Finding the biaxial strain in the (11-20) plane for a target minimum direct gap in AlAgO2 (P6_3/mmc)

At which biaxial strain in the (11-20) plane does the minimum direct gap of AlAgO2 (P6_3/mmc) come to 3.051 eV? The answer is found by calculations with r2SCAN in the unnamed code. A deviation of up to 0.020 eV is accepted. The available settings are limited to -1.5, -0.75, 0, +0.75 and +1.5 %.

At 0 %, the first run gives 2.998 eV. The target is higher than this result. A second point is needed to find the direction. At −1.5 %, the value is 3.241 eV. Since the target lies between the values at −1.5 % and 0 %, the search narrows to that range. The next setting is −0.75 %. It gives 3.121 eV. For −0.75 % and 0 %, the two results lie on opposite sides of 3.051 eV. These settings are neighbours, so no setting in between can be tried. Neither result is within the tolerance. The closer one is 2.998 eV, from 0 %. Linear interpolation gives an estimate of about −0.32 %.

Each run of the workflow has one row in the table below. The rows keep the order of the runs.

| strain (%) | minimum direct gap (eV) |
|---|---|
| 0 | 2.998 |
| −1.5 | 3.241 |
| −0.75 | 3.121 |